The task was to find the pressure that brought the lattice parameter a of HfTiO4 (I-4m2) to 3.875 Å, within 0.003 Å. Each run was a SevenNet-0 calculation done in SevenNet 0.13.0. We could only run calculations at 0, 5, 10 and 20 GPa, so we limited the search to these settings.

We started at 0 GPa and got 3.916 Å.

At this point the value was too high. We knew that pressure usually shortens the lattice parameters, so we chose 5 GPa as the next setting, on the side that this pointed to. It gave 3.893 Å.

A linear estimate from the last two runs put the target near 8.9 GPa. We used 10 GPa, the closest setting we could take, and obtained 3.876 Å.

That was close enough, and the search ended here.